Crystals of space group P4/mmm that contain oxygen: selection by elastic constant C13

This section searches 9 crystals of space group P4/mmm that contain oxygen for a crystal with an elastic constant C13 of 71 GPa, allowing a deviation of 3 GPa. Calculations with SevenNet-l3i5 in SevenNet are carried out for one candidate after another. From earlier calculations, the volume per atom is known for every candidate. The values are shown below.

| candidate | volume per atom (Å³) |
|---|---|
| Ba2YNbO6 | 15.8 |
| La3Al2RuO9 | 11.7 |
| SrCaFe2O6 | 11.6 |
| Ba2HfVO6 | 14.0 |
| Ca3MnO4 | 13.5 |
| LaYAl2O6 | 10.7 |
| HfTiPb2O6 | 13.4 |
| CaRuTeO2 | 18.3 |
| La2MgSiO6 | 11.3 |

In earlier results for crystals of space group P4/mmm that contain oxygen, those with a larger volume per atom mostly had a lower elastic constant C13. The search relies on this trend when choosing candidates. The calculation for LaYAl2O6, the first candidate, gives 137 GPa. This is too high, so the next candidate should have a larger volume per atom: Ba2YNbO6, with 15.8 Å³. It gives 59 GPa. The result lies below the target, so the search turns to Ba2HfVO6, whose volume per atom of 14.0 Å³ is smaller. Its calculated value is 92 GPa. The search ended without a match. Judging from the results so far and the rule that guided the search, the sought crystal should have a volume per atom between 14.0 Å³ and 15.8 Å³, but none of the untried candidates falls in that range. The closest result, 59 GPa, belonged to Ba2YNbO6.